The question here is which of 12 crystals that contain palladium has a maximum zone-centre phonon frequency without LO shift of 437.31 cm⁻¹, within 8.00 cm⁻¹. The maximum zone-centre phonon frequency without LO shift is calculated one candidate at a time with PET-OMat-S in UPET.

Each candidate's mean atomic mass, which is known beforehand, is given below.

| candidate | mean atomic mass (u) |
|---|---|
| AlPd7 (Fm-3m) | 96.5 |
| Ti4Pd7Ge6 (Im-3m) | 80.7 |
| CoNi2PdB4 (Pm) | 40.7 |
| FeCoPd2B2 (Fmm2) | 58.2 |
| Pd2Si (antifluorite) | 80.3 |
| Fe3Cu4Pd3Pt2 (P2/m) | 94.3 |
| Pd3P (I-4) | 87.6 |
| FeCo2Pd (P4/mmm) | 70.0 |
| Fe2Co7Pd (P3m1) | 63.1 |
| CoPd2PtSi4 (Pm) | 72.4 |
| Pd5RuGe3 (Amm2) | 94.6 |
| MnFeNiPd (Pmmm) | 69.0 |

Since earlier results for crystals that contain palladium show that a higher mean atomic mass mostly goes with a lower maximum zone-centre phonon frequency without LO shift, the mean atomic mass serves as a guide in this search.

A first calculation, for AlPd7, yields 231.30 cm⁻¹. That is below the target, so we choose CoPd2PtSi4, whose mean atomic mass of 72.4 u is lower. It gives 414.90 cm⁻¹. Since the value is too low, the next candidate is FeCo2Pd, with a lower mean atomic mass of 70.0 u. Its result is 245.83 cm⁻¹. This does not follow the rule of thumb: FeCo2Pd takes the result away from the target. Other factors besides the mean atomic mass play a part, and the search goes on. To bring the value up, we go to a lower mean atomic mass. The candidate CoNi2PdB4, at 40.7 u, gives 761.47 cm⁻¹. A straight line through the last two results places the target at a mean atomic mass of about 59.1 u. The closest remaining candidate is FeCoPd2B2 (58.2 u), which gives 440.35 cm⁻¹. This is the crystal that was looked for, so the search ends here.